The question is at which pressure the mean nearest-neighbour distance of Sr2PtS2O2 (Imm2) comes to 2.2654 Å to within 0.0020 Å. It is answered by calculations with PET-OMat-S in UPET. The protocol allows calculations at 0, 3, 6 and 9 GPa and at no intermediate or further settings.

Run 1, at 0 GPa, gives 2.2834 Å.

The current result is too high. It is known that pressure usually brings the atoms closer together, so the search moves to 6 GPa, where the value is 2.2495 Å.

The last two runs, joined by a straight line, place the target at about 3.2 GPa. At 3 GPa, the nearest setting available, the result is 2.2654 Å.

This is within the tolerance, and the search ends.